## Crystals that contain gallium: looking for a chosen band gap

We look for a crystal with a band gap of 0.89 eV, give or take 0.10 eV, among 10 crystals that contain gallium. The band gap is computed for one candidate after another, with LDA in GPAW 26.7.0. For the structures, we relied on a prior relaxation with PBEsol. Below is the mean atomic mass for all candidates, known before the search starts.

```
candidate           mean atomic mass (u)
Ga6CuRu (P-6m2)                    72.87
Al5Ga3N8 (Cm)                      28.51
LiGa3 (Cu3Au type)                 54.03
GaInTl2Se4 (I-42m)                113.65
SrGa2O4 (Cc)                       41.58
ScGaIn2N4 (P3m1)                   50.04
GaTlBi2 (P-4m2)                   173.02
GaIn2N3 (Cm)                       56.90
Ga7As3P4 (R3)                      59.77
Ga3Sb2N (I-4m2)                    77.78
```

Past results for crystals that contain gallium point the way: a higher mean atomic mass has mostly come with a smaller band gap, and the choice follows from that. We start with Al5Ga3N8, which gives a band gap of 3.36 eV. Being too high, this points towards a higher mean atomic mass. The candidate GaInTl2Se4, with a mean atomic mass of 113.65 u, gives 0.28 eV. Too low a value calls for a lower mean atomic mass. The candidate Ga3Sb2N, with 77.78 u, is calculated next and gives 0.00 eV. With Ga3Sb2N, the result went the wrong way despite the rule of thumb. The mean atomic mass is not the whole story, but we continue. Since the value is too low, we choose ScGaIn2N4, whose mean atomic mass is lower, at 50.04 u. Its result is 0.94 eV. This is the crystal we were looking for, so the search stops here.